Among 11 crystals that contain carbon, we look for a minimum direct gap of 5.36 eV within 0.06 eV. Candidates are run one after another with PBEsol in VASP. Below, each candidate is listed with its mean nearest-neighbour distance from earlier calculations.

\begin{tabular}{lrr}
\hline
candidate & structure & mean nearest-neighbour distance (Å) \\
\hline
SiGeSnCO8 & Imm2 & 1.58 \\
NiCO3 & R-3c & 1.44 \\
YCO & C2/m & 1.90 \\
CO2 & Fddd & 1.37 \\
Si5CN8 & F-43m & 1.72 \\
TiSi6C7 & R3m & 1.90 \\
CaC2 & rutile & 1.66 \\
CaAl2C2 & P-3m1 & 2.18 \\
CdCN2 & R-3m & 1.52 \\
SrHfCO & P3m1 & 2.13 \\
Cd4CCl4 & I4/mmm & 2.56 \\
\hline
\end{tabular}

Guiding the search is a trend seen earlier in crystals that contain carbon, whose members with a larger mean nearest-neighbour distance mostly show a smaller minimum direct gap. Starting from CdCN2, the calculated minimum direct gap is 2.37 eV. Below target, so we choose a smaller mean nearest-neighbour distance. CO2 (1.37 Å) gives 5.37 eV. That matches the target of 5.36 eV, and the search among crystals stops here.